### A target electron affinity among films that contain magnesium

Among 8 films that contain magnesium, one with an electron affinity of 3.840 eV, within 0.050 eV, is sought. Candidates are calculated one at a time with HSE06 in VASP 6.6.1. Geometries come from a prior relaxation with PBEsol. Each candidate's band gap is known from earlier calculations and appears in the following table.

```
candidate          crystal structure    film  band gap (eV)
Mg5TeS4(100)                   I-4m2   8.3 Å           2.75
Mg3Hg2SeS4(11-20)                R3m   8.2 Å           2.45
MgSnN2(11-20)                    R3m   5.1 Å           1.06
Mg3ZnO4(11-20)                  R-3m   6.0 Å           2.94
Mg3TeSeS(100)                   Imm2  10.7 Å           2.95
Mg2ZnCdO4(11-20)                P3m1   6.6 Å           3.20
MgHg2Te2S(100)                  Imm2   6.7 Å           1.39
MgZnO2(100)                     Pmmn   4.5 Å           1.10
```

Earlier results for films that contain magnesium link band gap and electron affinity: where the band gap is larger, the electron affinity is mostly smaller. This rule guides the search.

Mg3ZnO4(11-20) comes first. Its electron affinity is 2.867 eV.

That is too low, so a crystal with a smaller band gap comes next: MgHg2Te2S(100), with 1.39 eV. It gives 4.136 eV.

That lies above the target. Choosing a larger band gap leads to Mg3Hg2SeS4(11-20), at 2.45 eV, which gives 3.855 eV.

This crystal meets the target within the tolerance, which ends the search.